Sought: one of 9 crystals of three elements with a maximum zone-centre phonon frequency without LO shift of 128 cm⁻¹, within 8 cm⁻¹. Candidates are calculated one at a time with PBEsol in GPAW. Values of the volume per atom, taken from earlier calculations, are listed for all candidates.

```
candidate     structure  volume per atom (Å³)
NbAl5Rh4         P4/mmm                13.882
GaAlAs2             R3m                23.000
Sr2PCl             R-3m                29.007
CoWSi      half-Heusler                13.933
HfSiC2              R3m                13.055
ZnSnSe2              Pm                25.652
Ba4GeBr4          P-43m                45.834
MgCuSb     half-Heusler                19.473
Li2SiTe3           Imm2                28.850
```

Among crystals of three elements, those with a larger volume per atom have mostly had a lower maximum zone-centre phonon frequency without LO shift in earlier results, and the search uses this.

Sr2PCl is calculated first and gives 244 cm⁻¹. The value lies above the target, so Ba4GeBr4 is chosen for its larger volume per atom, 45.834 Å³. It yields 129 cm⁻¹. That is close enough to the target, and this crystal is the one looked for.